### Finding the right maximum zone-centre phonon frequency without LO shift among crystals of space group P3m1 that contain fluorine

To find which of 8 crystals of space group P3m1 that contain fluorine has a maximum zone-centre phonon frequency without LO shift of 515 cm⁻¹ within 5 cm⁻¹, we run SevenNet-0 calculations in SevenNet, one candidate at a time.

Earlier calculations give the volume per atom of each candidate, as listed below.

| candidate | volume per atom (Å³) |
|---|---|
| MgZnNF | 14.10 |
| MgHgNF | 15.89 |
| TlAuSnF6 | 16.55 |
| RbTlSnF6 | 18.29 |
| MgCuNF | 13.74 |
| MgCdNF | 15.83 |
| Hg2AsF | 23.82 |
| KTlSnF6 | 17.46 |

Among crystals of space group P3m1 that contain fluorine, earlier results indicate that the volume per atom and the maximum zone-centre phonon frequency without LO shift tend to move in opposite directions. This is used to guide the choice.

Our first calculation, for MgCuNF, yields 737 cm⁻¹. That is too high, so we turn to a crystal with a larger volume per atom: RbTlSnF6, whose volume per atom is 18.29 Å³. It gives 517 cm⁻¹. That settles it: this is the crystal the search set out to find.